Solution: picking one of the crystals that contain magnesium with a set shear modulus

The task is to find, among 11 crystals that contain magnesium, one with a shear modulus of 30.9 GPa within 2.0 GPa. Each candidate is calculated in turn with PW91 in SIESTA. Given data: the volume per atom of every candidate, taken from earlier calculations.

```
candidate    structure  volume per atom (Å³)
MgCdTe2           P3m1                35.850
MgTe       zinc blende                34.878
MgGeN2            P3m1                12.596
MgO              Pm-3n                15.183
MgZnIn4O8        F-43m                13.430
MgHg2N2          P-3m1                14.498
Mg2CdSb2         P-3m1                27.743
MgO           wurtzite                12.339
MgTe         rock salt                27.107
MgW2       cubic Laves                18.364
MgSiN2           I-42d                10.924
```

Among crystals that contain magnesium, a larger volume per atom has mostly gone with a lower shear modulus in earlier results, so the search uses this as a guide. The search begins with MgTe (zinc blende), which gives 13.0 GPa. Since the value is too low, the search moves to a smaller volume per atom. The choice is Mg2CdSb2 (27.743 Å³), which gives 5.6 GPa. The result for Mg2CdSb2 moved away from the target, against the rule of thumb, so volume per atom is not all that counts. The search continues. Since the value is too low, the search moves to a smaller volume per atom. The choice is MgW2 (18.364 Å³), which gives 66.9 GPa. Since the value is too high, the search moves to a larger volume per atom. The choice is MgTe (rock salt) (27.107 Å³), which gives 30.7 GPa. Since this result meets the target within the tolerance, this crystal is the answer.